Screening crystals that contain nickel for a prescribed minimum optical phonon frequency

Among 8 crystals that contain nickel, we seek one with a minimum optical phonon frequency of 107.99 cm⁻¹ within 4.00 cm⁻¹. The minimum optical phonon frequency is calculated for one candidate at a time with PBEsol in Quantum ESPRESSO.

For each candidate, the bulk modulus has been determined in earlier calculations. These values are collected below.

| candidate | structure | bulk modulus (GPa) |
|---|---|---|
| TaInNi2 | Heusler | 196.8 |
| Al5Ni | P4/mmm | 100.2 |
| Ni2Si | I4/mmm | 187.3 |
| FeNi3 | Cu3Au type | 226.6 |
| NiTe | NiAs type | 120.6 |
| FeNi | P4/mmm | 209.6 |
| ScInNi2 | Heusler | 135.6 |
| Ni3Ge | Cu3Au type | 220.7 |

As earlier results for crystals that contain nickel show, candidates whose bulk modulus is higher usually have a minimum optical phonon frequency that is higher as well. The search is steered by this trend. The search starts with TaInNi2, which gives 139.61 cm⁻¹. This result is too high, so a crystal with a lower bulk modulus is chosen next: ScInNi2, with a bulk modulus of 135.6 GPa. It gives 124.59 cm⁻¹. The value lies above the target. The next candidate, NiTe, has a lower bulk modulus of 120.6 GPa and gives 107.39 cm⁻¹. Accordingly, this is the crystal in question, and the search ends here.